At what thickness of a film with (110) faces does the mean nearest-neighbour distance of TiFe (CsCl type) reach 2.4913 Å, to within 0.0020 Å? We answer this with calculations using r2SCAN in VASP. Calculations are possible at 4.1, 8.2, 12.4 and 16.5 Å, but not at any setting in between.

The first calculation is made at 8.2 Å and gives 2.4779 Å. This lies below the target, and one point alone does not tell us which way to move. At 4.1 Å we obtain 2.3836 Å. The value moved away from the target. Trying 16.5 Å, on the other side, gives 2.4964 Å. With the target bracketed by the runs at 8.2 Å and 16.5 Å, the next choice is 12.4 Å. This gives 2.4918 Å. That is within the tolerance, so the search finishes after four runs.